The question was at which biaxial strain in the (001) plane the volume per atom of SrCaRu2O6 (I-42m) comes to 11.30 Å³, within 0.02 Å³. We answered it with PBEsol calculations in Quantum ESPRESSO 7.5. Calculations are available only at -2.4, -1.6, -0.8 and 0 %.

At 0 %, the first calculation gave 11.54 Å³.

So far the result is too high. It is known that stretching a crystal usually gives it more volume. The search therefore moves to −0.8 %. There the value is 11.42 Å³.

Drawing a straight line through the last two results gives about −1.60 % for the target. The closest setting available, −1.6 %, gave 11.31 Å³.

This meets the tolerance. In total, the search required three runs.